**Worked example: finding the strain along [11-20] under uniaxial stress at which InSe (R3m) reaches a chosen uniaxial stress**

The task: find the strain along [11-20] under uniaxial stress at which InSe (R3m) has a uniaxial stress of 0.8 GPa, give or take 0.1 GPa. Each trial is a PBE+D3(BJ) calculation run in the unnamed plane-wave code. For this exercise, a calculation can be done at -1.6, -0.8, +0.8 and +1.6 %, but not in between or beyond these values.

The first run, at -1.6 %, gives -0.9 GPa. The value so far is too low. Since more stretching needs more tensile stress, the next setting should be -0.8 %. It gives -0.4 GPa. A linear estimate from the last two runs puts the target at roughly +1.12 %. The nearest setting we can use is +0.8 %, which gives 0.4 GPa. Using a linear estimate through the last two points gives about +1.60 %. The nearest setting is +1.6 %, and there the value is 0.8 GPa. The result falls within the tolerance, so the search is finished after four runs.